Choosing the strain along [100] under uniaxial stress for ZnCdW2O8 (P2) to reach a set volume per atom

This search looks for the strain along [100] under uniaxial stress that brings the volume per atom of ZnCdW2O8 (P2) to 11.827 Å³, with a tolerance of 0.006 Å³, using PBEsol calculations run in VASP. Only the settings -1.2, 0, +1.2 and +2.4 % were available for the runs.

We begin at 0 %, which yields 11.786 Å³. Because stretching a crystal usually gives it more volume, a result that is too low tells us which side of the range to try next. We therefore choose +1.2 % and obtain 11.829 Å³.

Since this matches the target of 11.827 Å³ within the tolerance, no further runs are needed. Between the runs, the interpolated setting for exactly 11.827 Å³ is about +1.14 %.